# Matching a required bulk modulus within a set of crystals that contain indium

This record covers a search among 12 crystals that contain indium for a bulk modulus of 172 GPa within 5 GPa. The bulk modulus of each candidate was calculated individually, using SevenNet-0 in SevenNet 0.13.0. The volume per atom of each candidate was already known from earlier calculations and is listed below.

| candidate | structure | volume per atom (Å³) |
|---|---|---|
| Sc2InN3 | P-3m1 | 11.875 |
| AlGaIn6N8 | Cm | 14.769 |
| AlInB4As2P4 | P-4m2 | 15.621 |
| Ga2InSb3 | Imm2 | 32.159 |
| AlGa2InSb4 | R3m | 31.706 |
| Y2Al2GaInN6 | P1 | 13.870 |
| Sc2InBiO6 | Cm | 13.093 |
| InCo2Ni | I4/mmm | 13.254 |
| InAu2Pd | I-4m2 | 18.036 |
| In2SbP | P-4m2 | 31.322 |
| In6CoCu2Au3 | P2/m | 21.099 |
| InFe2Co4Pb | R-3m | 13.598 |

Previous results for crystals that contain indium had shown that a larger volume per atom was mostly accompanied by a lower bulk modulus, and the next pick was based on this.

Y2Al2GaInN6 was calculated first. Its bulk modulus came out at 143 GPa. Since the value fell short of the target, Sc2InN3 was chosen for its smaller volume per atom of 11.875 Å³. The result was 175 GPa. This crystal fulfilled the target, 172 GPa, and the search ended after two runs.